Question: which of 11 crystals of space group P6_3/mmc has a minimum direct gap of 2.31 eV, within 0.10 eV? The minimum direct gap is calculated with MS2 in GPAW, one candidate at a time. We start from known values. Earlier calculations give the following mean nearest-neighbour distance for the candidates:

```
candidate,mean nearest-neighbour distance (Å)
CsCl,3.413
NaBeP,2.426
Li3Bi,2.743
Li3P,2.461
ScN,2.146
Li3Sb,2.684
Si,2.350
GaCuO2,1.896
LiBC,1.842
Li3As,2.530
RbCl,3.240
```

Among crystals of space group P6_3/mmc, earlier results link the two properties. When the mean nearest-neighbour distance is larger, the minimum direct gap is mostly larger. The choice follows this.

The search begins with LiBC, whose minimum direct gap is 1.51 eV.

Since the result is too low, the next candidate has a larger mean nearest-neighbour distance. This is ScN, with 2.146 Å. Its result: 1.51 eV.

The result is below the target. So the next pick is NaBeP, with a larger mean nearest-neighbour distance of 2.426 Å. It gives 2.35 eV.

This is the crystal that was sought.